This page records a search for the strain along [001] under uniaxial stress that gives MgMnGe (P4/nmm) a mean nearest-neighbour distance of 2.5676 Å, within 0.0010 Å. All runs were made with PBE in GPAW. Only the settings -2.25, -1.5, -0.75 and 0 % can be used for the runs.

First, 0 % is tried. This gives 2.5938 Å. It is known that stretching a crystal usually moves its atoms apart. With the current value too high, the search was therefore moved to -0.75 %, which gave 2.5850 Å.

From a straight line through the last two results, the target is expected near -2.23 %. The run is made at -2.25 % and gives 2.5681 Å. The result lies close enough to the target, and no further runs are needed. In total, three runs were made.